# The maximum zone-centre phonon frequency without LO shift of crystals that contain antimony: locating a chosen value

Which of 11 crystals that contain antimony has a maximum zone-centre phonon frequency without LO shift of 220.08 cm⁻¹, within 20.00 cm⁻¹? The maximum zone-centre phonon frequency without LO shift is calculated with PET-OMAD-S in UPET 0.3.1 for one candidate at a time.

Already known for each candidate is the mean atomic mass, given in the following table.

```
candidate,mean atomic mass (u)
Ga3InSb4 (R3m),101
Al3Ga3Sb5As (P3m1),81
Zn2PbSbP (P4mm),98
LiBeSb (P6_3mc),46
Al4In2Sb5N (P3m1),80
AlSb (wurtzite),74
LiBeSb (P4/nmm),46
Tl2CdSnSb4 (Cm),141
Cu3SbTe4 (I-42m),103
AlB5Sb3N3 (Pm),41
InCuAu2Sb (P3m1),139
```

Among crystals that contain antimony, a higher mean atomic mass has mostly gone with a lower maximum zone-centre phonon frequency without LO shift in earlier results, and this guides the search.

The first candidate is InCuAu2Sb, and its maximum zone-centre phonon frequency without LO shift comes out as 165.30 cm⁻¹. With the result below the target, Ga3InSb4 is chosen for its lower mean atomic mass of 101 u. It gives 209.94 cm⁻¹. The crystal thus meets the target within the tolerance, and the search ended.